# AlN (rock salt): setting the electron affinity by way of the thickness of a film with (001) faces

For AlN (rock salt), where does the electron affinity hit 1.474 eV, to within 0.030 eV, as we vary the thickness of a film with (001) faces? We find out with PBEsol in GPAW 26.7.0. Keep in mind, though, that runs are possible at 4, 6.1, 8.1 and 10.1 Å and nowhere in between.

We start at 8.1 Å, which gives 1.544 eV.

That is too high, and from a single run we can't tell which way to move, so the second run goes at 4 Å. It gives 2.014 eV.

We stepped the wrong way there. Going to 10.1 Å, on the opposite side, gives 1.471 eV.

This lands close enough to 1.474 eV, so we are done after three runs.